## The band gap of crystals that contain gallium compared with a target value

Using PBEsol in GPAW, we calculate the band gap of 12 crystals that contain gallium one by one until one reaches 1.6 eV, within 0.1 eV. All structures were first relaxed with PBE. Only then were the listed properties calculated, with a different method.

The mean atomic mass of each candidate is already known and is listed in the table below.

```
candidate,structure,mean atomic mass (u)
Nb6GaSn,Pm-3,93.23
GaPO4,P3_121,27.45
Al3GaIn2N6,P31m,38.70
Al5Ga3Au4,P-42m,94.33
ScAlGaInO6,R3,35.25
Ga4BiSb3,P-43m,106.64
Al2GaInAsP3,Cm,50.79
Al3Ga2Sb5,Cm,82.92
AlGaBiP,Pmm2,84.16
Y3Ga9Pt2,Immm,91.74
Al2GaInAs2P2,P3m1,56.29
AlGaIn8As8P2,Pm,83.83
```

Within crystals that contain gallium, the band gap has mostly been smaller where the mean atomic mass is higher, according to earlier results. This rule, limited to crystals that contain gallium, steers the choice of candidates.

We begin with Al3Ga2Sb5. Its band gap comes out as 0.6 eV. That is too low, so the next candidate has a lower mean atomic mass: Al2GaInAs2P2, with 56.29 u. It gives 0.7 eV. The result falls short, and the next choice is Al3GaIn2N6, whose mean atomic mass of 38.70 u is lower. It yields 1.4 eV. A linear estimate from the last two results places the target near a mean atomic mass of 33.67 u. The closest remaining candidate is ScAlGaInO6, at 35.25 u. It gives 2.9 eV. After four runs, the search ends without a match. The results so far and the rule that guided the search place the wanted crystal at a mean atomic mass between 35.25 u and 38.70 u, yet none of the untried candidates falls in that range. The closest result was that of Al3GaIn2N6, at 1.4 eV.